Which of 12 crystals that contain aluminium had an effective hole mass of 0.775 mₑ, within 0.040 mₑ? We calculated one candidate after another with PBEsol in VASP.

The table below lists the minimum direct gap of each candidate from earlier calculations.

```
candidate    structure  minimum direct gap (eV)
Al2Ga5InP8          Cm                     1.19
Al3In3As2P4         Cm                     1.34
YAl4InN6            Cm                     2.24
Al2InN3          I-4m2                     1.72
TaAlPb2O6       P4/mmm                     1.41
Al3Ga5As4P4        R3m                     0.94
AlCuS2           I-42d                     1.76
Al2SeS          Pmn2_1                     1.77
LaYAl2O6            R3                     4.16
Al4As3P          I-42m                     1.34
Al5InAs3P3          P1                     1.49
Sc2AlGaN4          R3m                     1.37
```

Among crystals that contain aluminium, earlier results had shown that the effective hole mass was mostly larger where the minimum direct gap was larger. We used this to pick candidates.

The effective hole mass of Al2Ga5InP8, the first candidate, was 0.301 mₑ. Since the result was too low, we chose AlCuS2, with a larger minimum direct gap of 1.76 eV. It gave 0.636 mₑ. Following a straight line through the last two points to a minimum direct gap of about 2.00 eV, we chose Al2SeS (1.77 eV). The result was 0.800 mₑ. That matched the target of 0.775 mₑ, so the search stopped after three runs.